**Hf3Ti4N7 (R-3m): adjusting the pressure to reach a set density**

For Hf3Ti4N7 (R-3m), we look for the pressure at which the density comes to 9.96 g/cm³, allowing a deviation of 0.02 g/cm³. Each run uses SCAN in VASP 6.6.1. Calculations are available only at the following settings: 0, 4, 8 and 16 GPa.

To start, we try 0 GPa, which gives 9.50 g/cm³.

Recall that pressure raises the density. The value so far being too low, the next run takes 8 GPa, and the result is 9.74 g/cm³.

A straight line through the last two runs reaches the target at about 15.3 GPa. The nearest available setting is 16 GPa, which gives 9.97 g/cm³.

We have reached the target of 9.96 g/cm³ within the tolerance, so we stop.

The table below lists every run described above, in the order in which it was made.

```
pressure (GPa)  density (g/cm³)
0                          9.50
8                          9.74
16                         9.97
```